Among 11 crystals that contain gallium, one with a band gap of 1.492 eV within 0.080 eV is sought. HSE06 calculations in VASP 6.6.1, one candidate at a time. Before these calculations, all structures were relaxed with r2SCAN.

Already known mean atomic mass per candidate:

```
candidate     structure  mean atomic mass (u)
AlGa4Sb2As3         R3m                 77.42
Ga3In3As5P           P1                 79.93
Al2GaSbP2          Imm2                 51.23
Y5GaN6            P-6m2                 49.86
SrGaSiH            P3m1                 46.61
GaIn5Sb6           P3m1                114.53
GaIn2Sb2As         P3m1                102.97
Ga2Cu            P4/mmm                 67.66
Al5GaAs6           P3m1                 54.51
Al5Ga3Sb2As6         Cm                 64.82
GaAl3N4            Pmm2                 25.84
```

In earlier results for crystals that contain gallium, mean atomic masses and band gaps mostly move in opposite directions: a higher mean atomic mass usually means a smaller band gap. This guides the choice.

First candidate: Ga2Cu, 0.000 eV. Since the result falls short, the next pick has a lower mean atomic mass: GaAl3N4 at 25.84 u, yielding 3.940 eV. The last two results, joined linearly, point to a mean atomic mass of about 51.82 u. Of those left, Al2GaSbP2 is closest (51.23 u). Result 1.468 eV. Close enough to 1.492 eV, so this is the crystal sought.